Which of 12 crystals that contain silicon has a band gap of 4.2 eV, within 0.1 eV? We answer this one candidate at a time. Each calculation uses PBEsol in SIESTA. All structures had been relaxed with PBE before this step. We already know the mean atomic mass of every candidate. The table lists these values.

```
candidate,structure,mean atomic mass (u)
Si2CN4,Aea2,17.74
Zr2SiSnO8,I-4m2,38.10
Si2GeN4,Pm,26.40
Cs2Na2SiO4,P-1,44.88
MoSiC2,P6_3mc,37.01
Si3SnO8,Cmmm,27.58
ZrSiC2,P6_3mc,35.83
Si7Ge,Pm,33.65
TiVSi4,Amm2,35.19
ZrRuSi,P-62m,73.46
VCo2Si,Heusler,49.22
PdPtSi2,Pmc2_1,89.42
```

For crystals that contain silicon, mean atomic masses and band gaps mostly move in opposite directions in earlier results. So a higher mean atomic mass points to a smaller band gap. The choice follows this rule.

1. The first calculation is for Si2GeN4. It yields 3.5 eV.
2. Too low. The next candidate needs a lower mean atomic mass. We take Si2CN4, at 17.74 u. The result is 4.2 eV.

That is the crystal we wanted. The search took two runs.